Among 9 crystals of three elements, which one reaches a formation energy of −2.561 eV/atom, within 0.100 eV/atom? Calculations with SevenNet-l3i5 in SevenNet go through them one at a time. From previous calculations, the mean nearest-neighbour distance of every candidate is known. The table lists them.

| candidate | mean nearest-neighbour distance (Å) |
|---|---|
| MgGeO3 (Pnma) | 1.9457 |
| Al2SbP (R-3m) | 2.6223 |
| GaAlP2 (Cm) | 2.3750 |
| AlCuF4 (P-43m) | 1.7777 |
| CsBrF6 (R-3) | 2.0688 |
| MgHf4Pt (C2/m) | 2.9264 |
| Zn5Cd3S8 (P3m1) | 2.4129 |
| Zr3HfO8 (P-42m) | 2.0766 |
| Ge4SeS7 (R3m) | 2.4477 |

Previous results for crystals of three elements point to a simple pattern. Where the mean nearest-neighbour distance is larger, the formation energy is mostly higher as well, and the search follows that.

Candidate one is GaAlP2, and it gives −0.535 eV/atom. The result is above the target. Moving to a smaller mean nearest-neighbour distance, we try AlCuF4 (1.7777 Å), which gives −2.578 eV/atom. This is the crystal we were looking for, found after two runs.